## Finding the biaxial strain in the (0001) plane at which ZnS (P6_3mc) reaches a target mean nearest-neighbour distance

The aim of this numerical experiment is to find the biaxial strain in the (0001) plane at which the mean nearest-neighbour distance of ZnS (P6_3mc) reaches 2.3272 Å, within 0.0004 Å, using PBEsol calculations in VASP 6.6.1. The setup permits computations at 0, +1, +2 and +3 %, and no further settings are included in the series.

Starting at 0 %, we obtain 2.3203 Å. As the current result is too low and stretching a crystal usually moves its atoms apart, the search continues on the side this indicates, with +1 %. That run gives 2.3240 Å. From a straight line through the last two points, the target should lie at about +1.9 %. The closest setting that can be used is +2 %, which yields 2.3271 Å. The result therefore agrees with the target of 2.3272 Å within the tolerance, and no further runs are needed.